The search looks among 11 crystals that contain manganese for one with a volume per atom of 11.95 Å³ ± 0.60 Å³. Candidates are calculated one by one with PBE in VASP.

The mean atomic mass of each candidate is already known and listed below.

| candidate | structure | mean atomic mass (u) |
|---|---|---|
| CaMnSe3 | I4/mcm | 66.39 |
| HoTmMnB2 | Pnma | 82.08 |
| MnAu4 | I4/m | 168.56 |
| MnCdTe2 | P-3m1 | 105.64 |
| Hf9MnCr3Mo | P6_3/mmc | 136.66 |
| Sr2MnReSb4 | I-4m2 | 112.93 |
| Li3Mn | P4/mmm | 18.94 |
| Y3Mn8B6 | Fmmm | 45.36 |
| Mn3InN | Pm-3m | 58.73 |
| Ho2Ti2Mn4Si7 | I4/mmm | 56.13 |
| MnSnAs | Fddd | 82.86 |

The search draws on a trend seen earlier for crystals that contain manganese: a higher mean atomic mass mostly comes with a larger volume per atom.

The first candidate is Hf9MnCr3Mo, with a volume per atom of 18.63 Å³. Too high. Next is HoTmMnB2, whose mean atomic mass is lower at 82.08 u. Result: 16.88 Å³. Since the value is above the target, the next candidate has a lower mean atomic mass: Y3Mn8B6 at 45.36 u, giving 12.10 Å³. The search therefore ends: this is the crystal sought.